We want to find, among 9 films with (010) faces that contain selenium, a crystal with an ionisation energy of 5.565 eV, allowing 0.080 eV either way. The ionisation energy is calculated for one candidate after another with PBE0@PBE in GPAW. The structures used here were relaxed beforehand with PBEsol, another method.

The following table collects the band gap of each candidate from earlier calculations.

| candidate | crystal structure | film | band gap (eV) |
|---|---|---|---|
| Zn4SeS3(010) | Cm | 5.8 Å | 4.5 |
| CsGaSe3(010) | P2_1/c | 6.4 Å | 3.8 |
| LiAsSe2(010) | Cc | 13.5 Å | 1.7 |
| Zn2Cd2TeSe3(010) | Cm | 8.4 Å | 3.1 |
| Zn2SeS(010) | Cm | 9.7 Å | 4.1 |
| OsSbSe(010) | P2_1/c | 12.6 Å | 1.0 |
| ZnCdSe2(010) | Cm | 4.1 Å | 4.0 |
| BaSeO3(010) | P2_1/m | 8.5 Å | 5.8 |
| Ga2Se3(010) | Cc | 5.8 Å | 3.0 |

For films with (010) faces that contain selenium, earlier results suggest that a larger band gap usually goes with a higher ionisation energy. This helps us decide which candidate to try. To begin, we take OsSbSe(010), which gives 5.336 eV. To bring the value up toward the target, we try Ga2Se3(010), with a larger band gap of 3.0 eV. The result is 6.507 eV. From a linear estimate through the last two points, the target lay near a band gap of 1.4 eV. The nearest candidate left was LiAsSe2(010), with 1.7 eV. Its result was 5.814 eV. The search is now finished, and it has not found the crystal we were after. From the rule behind the search and the values computed so far, the band gap should fall between 1.0 eV and 1.7 eV. Checking the remaining candidates shows that none of them is in this range. The nearest result came from OsSbSe(010), at 5.336 eV.